## Determination of the biaxial strain in the (001) plane that gives W4Se3S5 (Pm) a prescribed strain normal to the plane

This entry determines the biaxial strain in the (001) plane at which W4Se3S5 (Pm) attains a strain normal to the plane of -0.437 %, within a tolerance of 0.040 %. The calculations use PET-OMAD-S+D3(BJ) and were run in UPET 0.3.1. The available settings are restricted to -1, -0.5, +0.5 and +1 %, and no intermediate values can be computed.

The initial run is made at +0.5 %. It gives -0.210 %.
The next run uses +1 % and gives -0.421 %. This setting was chosen because the value so far was too high, and a crystal that is stretched in a plane usually gets thinner across it.
This result agrees with the target of -0.437 % within the tolerance, and the search ends after two runs.